Biaxial strain in the (0001) plane required for a given density of Ga6AsN5 (P31m)

Calculations with MACE-MPA-0+D3(BJ) in MACE 0.3.16 determine which biaxial strain in the (0001) plane brings the density of Ga6AsN5 (P31m) to 5.82 g/cm³, within 0.01 g/cm³. The settings at which a run can be performed are -1.2, 0, +1.2 and +2.4 %, and no intermediate values are available.

At 0 %, the first calculation yields 6.01 g/cm³.

With the result too high, the search turns to the side indicated by physics: stretching a crystal usually lowers its density. Accordingly, +1.2 % is run next and returns 5.91 g/cm³.

A straight line through the last two runs reaches the target at about +2.3 %. The nearest available setting is +2.4 %, which gives 5.82 g/cm³.

This meets the target of 5.82 g/cm³ within the tolerance, and the search is complete after three runs.

For reference, the runs described above are listed below in order of execution.

```
strain (%)  density (g/cm³)
0                      6.01
1.2                    5.91
2.4                    5.82
```